Search log for CuAg2Sn (P3m1): which pressure gives a mean nearest-neighbour distance of 2.6734 Å, with a tolerance of 0.0020 Å? Each point is a PBEsol calculation in VASP 6.6.1. Runs can be done at 0, 2.5, 5 and 7.5 GPa only.

First run at 0 GPa: 2.7178 Å. With the value too high and the fact that pressure usually brings the atoms closer together, 2.5 GPa is the next setting to run. It yields 2.7015 Å.

Fitting a straight line to the last pair of runs points to about 6.8 GPa. At 7.5 GPa, the nearest setting on offer, the result is 2.6730 Å. Close enough to 2.6734 Å. Done after three runs.